### Drude plasma energy of TiRu (CsCl type) as a function of biaxial strain in the (001) plane, and where it meets the target

For TiRu (CsCl type), the aim is to find the biaxial strain in the (001) plane at which the Drude plasma energy becomes 5.03 eV, within 0.01 eV. This was done with PBEsol, using the unnamed plane-wave code. Keep in mind that we can run it at -0.5, 0, +0.5 and +1 %, and at no other setting.

I started at 0 %, which gave 4.94 eV. This is below the target, but a single run doesn't show which way to move. A second run at +1 % gave 4.87 eV. This was the wrong direction. Trying -0.5 % on the other side instead gave 5.03 eV. That meets the target within the tolerance, so there was no need to go further. In all, the search used three runs.